Locating a target mean nearest-neighbour distance among crystals that contain aluminium

A mean nearest-neighbour distance of 2.63 Å, within 0.01 Å, is sought among 10 crystals that contain aluminium, calculating the candidates one by one with r2SCAN in VASP 6.6.1.

The table gives the known mean atomic mass of each candidate.

```
candidate    structure  mean atomic mass (u)
Al6Cu2Rh          P2/m                 43.54
AlInP2           I-42d                 50.94
Al4CoRh2Ru        P4mm                 59.22
Al8In2As5P5         Cm                 48.75
Al6Sb2P3N         P3m1                 42.70
Al4GaAsP4          R3m                 37.65
AlIn3As2P2        Amm2                 72.90
AlIn3SbAs3        P3m1                 89.75
MgZrAlIr         F-43m                 83.68
Al3Ru2          I4/mmm                 56.62
```

The choice is guided by earlier results for crystals that contain aluminium, in which the mean nearest-neighbour distance is mostly larger where the mean atomic mass is higher.

1. The calculation for Al3Ru2, taken first, yields 2.54 Å.
2. This result is too low, so a crystal with a higher mean atomic mass is taken next: Al4CoRh2Ru, with a mean atomic mass of 59.22 u. It gives 2.53 Å.
3. Against expectation from the mean atomic mass, the result for Al4CoRh2Ru lies further from the target. Further candidates follow. Since the result is too low, AlIn3As2P2 is taken next, with its higher mean atomic mass of 72.90 u. It gives 2.50 Å.
4. Contrary to the rule of thumb, AlIn3As2P2 lies further from the target, which shows that the mean atomic mass does not decide alone. The search continues. Since the result is too low, AlIn3SbAs3 is taken next, with its higher mean atomic mass of 89.75 u. It gives 2.63 Å.

This crystal matches the target, and the search ends here.